### Finding the pressure at which Sr2CrOsO6 (R-3) has the required density

For Sr2CrOsO6 (R-3), the pressure that gives a density of 7.50 g/cm³, within 0.02 g/cm³, is sought here with PBEsol in the unnamed code. The accessible settings are limited to -2, -1, 0, 0.3, 0.7, 1.5, 3, 5, 7.5 and 10 GPa, and no intermediate values can be run.

A first run at -2 GPa yields 7.30 g/cm³. At this stage the value is too low. Given that pressure raises the density, -1 GPa is the setting to try next, and it gives 7.34 g/cm³. Next, a linear estimate through the last two runs gives about 3.00 GPa, so the run is made at 3 GPa, the nearest available. It gives 7.49 g/cm³. This is within the tolerance of the target, and the search ends.